The aim is to find the strain along [100] under uniaxial stress at which Zr3HfN4 (C2/m) attains a transverse strain of 0.3 % (tolerance 0.1 %). Calculations with PBEsol in the unnamed plane-wave code are used to answer this. Calculations are available only at the following settings: -2.4, -1.2, +1.2 and +2.4 %.

A first calculation is made at +1.2 %, with the result −0.3 %. At this stage the result is too low. It is known that a crystal that is stretched in one direction usually shrinks across it. The search therefore moves to −2.4 %, where the value is 0.7 %. A linear estimate from the last two results places the target near −1.0 %. At −1.2 %, the closest setting available, the value is 0.3 %. The target is thereby reached within the tolerance, which ends the search after a total of three runs.